Among 11 films that contain strontium, one with a work function of 2.772 eV ± 0.040 eV is to be found. PBE calculations in VASP 6.6.1 are made for one candidate at a time. For reference, mean nearest-neighbour distance is listed below for all candidates, taken from calculations made earlier.

```
candidate          crystal structure                     film  mean nearest-neighbour distance (Å)
Sr2Si(010)                      Pnma                    7.7 Å                                3.059
Sr6CaY(111)                        –   14 Å, Y at the surface                                3.961
SrCaMg2(11-20)                     –   7 Å, Sr at the surface                                3.326
Sr3La3Se2I10(001)                  –   9 Å, Se at the surface                                3.154
SrAg2(110)                      Imma                    6.2 Å                                2.956
SrMg2(10-10)                P6_3/mmc                   16.8 Å                                3.331
SrCa(110)                     P4/mmm                   14.4 Å                                4.012
BaSrMg2(010)                      Cm                    8.1 Å                                3.291
SrAlGe(11-20)                  P-6m2                    8.7 Å                                2.786
SrNi2As2(101)                 I4/mmm                   11.6 Å                                2.490
Sr6CaLa(111)                       –  14 Å, La at the surface                                4.005
```

For films that contain strontium, earlier results indicate that the work function is mostly smaller when the mean nearest-neighbour distance is larger. This trend was applied when selecting candidates.

1. The first candidate is Sr6CaY(111), for which 2.666 eV is obtained.
2. With the result below the target, SrMg2(10-10) is calculated next, as its mean nearest-neighbour distance of 3.331 Å is smaller. This yields 2.800 eV.

With this, the sought crystal is found, and no further candidates were calculated.